**Tuning the minimum direct gap of SiC (Imm2) by strain along [010] under uniaxial stress**

This search looks for the strain along [010] under uniaxial stress at which SiC (Imm2) has a minimum direct gap of 2.96 eV, within 0.01 eV. Each run uses PBE0@PBE in GPAW 26.7.0. Geometries were taken from a PBEsol relaxation done beforehand. Runs are available only at -1.5, -0.75, 0, +0.75 and +1.5 %.

Starting at 0 %, the calculation gives 3.08 eV.

The value exceeds the target. With only one run the direction is unclear. At +1.5 %, the second run gives 2.96 eV.

No further runs are needed. The tolerance is met.